Which of 11 crystals that contain silicon has a band gap of 4.2 eV, within 0.1 eV? Candidates are run in turn with HSE06 in the unnamed code. The geometries were taken from a previous relaxation with PBE. The known mean atomic mass of each candidate is listed below.

| candidate | mean atomic mass (u) |
|---|---|
| Si9Ge (R3m) | 32.5 |
| MgZnSi2P4 (P2_1) | 33.7 |
| CoSi (P2_13) | 43.5 |
| SiO2 (C222_1) | 20.0 |
| Si7Sn (Pmm2) | 39.4 |
| SiC3 (R3m) | 16.0 |
| Si2GeSn3C4 (P1) | 53.3 |
| CdSiO3 (Pmn2_1) | 37.7 |
| Si3GeSn4O16 (Imm2) | 37.0 |
| HfSi5N8 (Pm) | 30.8 |
| Ge2SiN4 (R3m) | 32.8 |

For crystals that contain silicon, earlier results link a higher mean atomic mass to a mostly smaller band gap. The next candidate is chosen on that basis.

First candidate: CdSiO3. Calculated band gap: 3.4 eV. The result is too low. MgZnSi2P4, with a lower mean atomic mass (33.7 u), follows and gives 2.3 eV. The value for MgZnSi2P4 went the wrong way, which shows that mean atomic mass is not all that counts. The search proceeds. Since the result is below target, SiO2 is chosen for its lower mean atomic mass of 20.0 u. It gives 7.3 eV. A straight line through the two latest points meets the target near a mean atomic mass of 28.5 u, so HfSi5N8 (30.8 u) is chosen. Result: 4.2 eV. That matches the target of 4.2 eV, so this crystal is the one sought. The search is complete after four runs.